We searched for the biaxial strain in the (001) plane that gave Ge3C (P2/m) a volume per atom of 18.9 Å³, within 0.1 Å³. The calculations used PBE in the unnamed code. We could run the calculations at -1.2, 0, +1.2 and +2.4 % and at no other settings.

A first run at 0 % came out at 18.3 Å³. Stretching a crystal usually gives it more volume. The value so far was too low, so this fixed the side to search. We ran +1.2 % and obtained 18.6 Å³.

A straight line through the last two runs reached the target at about +2.4 %. The nearest available setting was +2.4 %. It gave 18.9 Å³. This lay within the tolerance of the target, so we stopped.